The question in this section is which of 11 crystals that contain lutetium has a minimum direct gap of 4.101 eV, to within 0.100 eV. The minimum direct gap was calculated one candidate at a time with PBE in CP2K. The table below lists the volume per atom of each candidate, taken from earlier calculations.

| candidate | structure | volume per atom (Å³) |
|---|---|---|
| Lu2O3 | R-3 | 14.78 |
| LuYO3 | P3m1 | 13.39 |
| KLuTeS | R3m | 29.76 |
| NaLuC4 | Cm | 15.57 |
| LuScAlGaO6 | Cm | 11.54 |
| K2LaLuTe4 | C2/m | 37.65 |
| LuGa2InO6 | P-3m1 | 12.27 |
| LuScAl2O6 | P-3m1 | 11.09 |
| LuAlGa2S6 | R3 | 19.88 |
| LuYSc2O6 | P4/mmm | 12.83 |
| LuScAlBiO6 | R3 | 12.56 |

Previous results indicate that, for crystals that contain lutetium, those with a larger volume per atom tend to have a smaller minimum direct gap. I used this to select the candidates.

For the first candidate, LuGa2InO6, the minimum direct gap is 1.687 eV.

As this is too low, a crystal with a smaller volume per atom was needed, and LuScAl2O6, at 11.09 Å³, gives 4.081 eV.

This is close enough to 4.101 eV to meet the tolerance, so this crystal is the one that was wanted.